The number of layers at which WS2 (P6_3/mmc) reaches a chosen band gap

At which number of layers does the band gap of WS2 (P6_3/mmc) come to 1.410 eV, within 0.040 eV? This is determined here with rev-vdW-DF2 calculations carried out in VASP 6.6.1. The calculations are possible at the settings 1, 2, 3 and 4 layers and at no others.

The first calculation, at 4 layers, gives 1.121 eV. The search began at one of the two extreme settings, and the value obtained there was too low. This leaves only the settings on a single side as options, and 3 layers was run next. It gave 1.206 eV. This moved towards the target without reaching it. Continuing in the same direction, a run at 2 layers gives 1.417 eV. This is within the tolerance, and the search ends here after three runs.